The question is at which biaxial strain in the (100) plane the mean nearest-neighbour distance of Ga3InAs4 (Cm) reaches 2.5275 Å, within 0.0010 Å. Calculations with PBE in VASP provide the answer. Only the settings -0.8, 0, +0.8 and +1.6 % can be examined, as the runs are restricted to these values.

The value obtained at 0 %, the starting point, is 2.5113 Å.

It is known that stretching a crystal usually moves its atoms apart. As the result so far was too low, the search continued with +0.8 %, yielding 2.5200 Å.

A straight line through the last two results reaches the target at about +1.49 %. The nearest available setting is +1.6 %, which gives 2.5271 Å.

That result falls within the tolerance, which brought the search to an end.